A search was made for the biaxial strain in the (001) plane at which the density of WMoS4 (Pm) equals 7.029 g/cm³ to within 0.010 g/cm³, using PET-OMAD-S+D3(BJ) as implemented in UPET 0.3.1. Only the settings -1, -0.5, 0, +0.5 and +1 % can be examined, as the runs are restricted to these values.

The search begins at 0 %, where the value is 6.920 g/cm³. It is known that stretching a crystal usually lowers its density. As the result so far was too low, the search continued with -0.5 %, yielding 6.971 g/cm³. A linear estimate based on the two most recent runs places the target near -1.07 %, so the next calculation is made at -1 %, the closest available setting. It yields 7.024 g/cm³. This lies within the tolerance, and the search ended there.

In the table below, the runs described above appear in the sequence in which they were performed.

| strain (%) | density (g/cm³) |
|---|---|
| 0 | 6.920 |
| -0.5 | 6.971 |
| -1 | 7.024 |